Which of 12 crystals that contain lanthanum has a shear modulus of 54 GPa, within 2 GPa? To find out, I calculated the shear modulus with MACE-MPA-0+D3(BJ) in MACE 0.3.16 for one candidate after another.

For reference, this table shows the volume per atom of each candidate from earlier calculations.

```
candidate	structure	volume per atom (Å³)
LaLuTa2O8	C2	12.74
LaNbSi2O8	I-4m2	12.03
LaTaSiGeO8	I-4m2	12.33
LaScSi2O7	C2	12.81
LaTaSn2O6	R-3	15.52
La4Pt4Bi3Sb	P-43m	26.58
LaGaB2O6	R3	11.78
La2ScAlO6	R-3	12.00
LaYNb2O8	C2	13.28
LaYTa2O8	C2	13.08
LaLuNb2O8	C2	12.91
K2LaAlTe4	C2/m	33.44
```

Earlier results show that, among crystals that contain lanthanum, a larger volume per atom mostly goes with a lower shear modulus. This guided which candidate I tried next. I started with LaTaSiGeO8, whose shear modulus came out as 80 GPa. To bring the value down, I turned to a crystal with a larger volume per atom. That was LaTaSn2O6, at 15.52 Å³, which gave 16 GPa. The last two results place the target at a volume per atom of about 13.63 Å³ on a straight line. Nearest among the remaining crystals is LaYNb2O8 (13.28 Å³), which gave 55 GPa. The value is close enough to 54 GPa, so this crystal is the one I wanted, found after three runs.